## The biaxial strain in the (001) plane at which Nb (bcc) reaches a desired volume per atom

This search asks which biaxial strain in the (001) plane gives Nb (bcc) a volume per atom of 17.155 Å³, to within 0.020 Å³. Each step is an LDA calculation in SIESTA. Only the settings -1.5, -0.75, 0, +0.75 and +1.5 % are available for calculation.

At 0 %, the calculation returns 17.248 Å³. So far the result is too high, and physics points the way: stretching a crystal usually gives it more volume. The search therefore tries -1.5 % and obtains 17.025 Å³. Fitting a straight line to the last two runs, we expect the target at about -0.63 %. The run at -0.75 %, the nearest setting, returns 17.141 Å³. The value falls inside the tolerance around the target, which ends the search after three runs.